Matching a target effective electron mass among crystals that contain oxygen

Question: which of 11 crystals that contain oxygen reaches an effective electron mass of 0.304 mₑ, within 0.020 mₑ? Candidates are taken one by one and calculated with PBE+D3 in CP2K. From previous calculations, the minimum direct gaps of the candidates are:

```
candidate       structure  minimum direct gap (eV)
MgZnCdO3               Cm                     0.86
CaZnSn2O4            I4mm                     1.80
BaO             rock salt                     2.03
LuBiO3               P3m1                     1.53
LiAs2HO6              R32                     0.45
NaGaH4O4             P2/m                     2.93
SiGeO4               Cmmm                     2.53
NaNO3                R-3c                     3.30
BaGeO3                R32                     0.94
Ba3CaMg2B3O9F3         R3                     4.10
P4S3O3                 C2                     2.39
```

For crystals that contain oxygen, earlier results suggest that minimum direct gap and effective electron mass rise together: a larger minimum direct gap usually means a larger effective electron mass. This is how the candidates are chosen.

We start with NaGaH4O4. Its effective electron mass comes out as 0.426 mₑ. Too high, so a smaller minimum direct gap is wanted next. SiGeO4, with 2.53 eV, gives 0.313 mₑ. The result is within the tolerance. This is the crystal we were searching for.